The task is to pick out, from 11 crystals that contain tellurium, one with a minimum direct gap of 0.271 eV within 0.040 eV. The candidates are calculated singly with PBEsol+D3(BJ) in GPAW 26.7.0. For the geometry, we relied on structures relaxed earlier with PBEsol.

Below is the mean atomic mass for every candidate, known before the search starts.

| candidate | structure | mean atomic mass (u) |
|---|---|---|
| Cd5TeSe4 | Imm2 | 100.6 |
| MgBeCd2Te4 | P3m1 | 96.1 |
| GaCuTe2 | I-42d | 97.1 |
| Ca4TeSe3 | Cm | 65.6 |
| MgZn2Te3 | P3m1 | 89.6 |
| KHgTe | C2/m | 122.4 |
| Mg6TeSeS4 | P3m1 | 40.1 |
| Cd3Te2Se | Imm2 | 111.9 |
| BiSbTe2Se2 | Cm | 124.0 |
| MgCdTeS | P3m1 | 74.1 |
| Cd4Te3Se | P-4m2 | 113.9 |

We lean on earlier results for crystals that contain tellurium, in which a higher mean atomic mass mostly goes together with a smaller minimum direct gap. The search opens with GaCuTe2. Its minimum direct gap is 0.370 eV. That is too high, so we moved to a crystal with a higher mean atomic mass: Cd5TeSe4, at 100.6 u. It gives 0.288 eV. So this is the crystal we were looking for, and the search ends after two runs.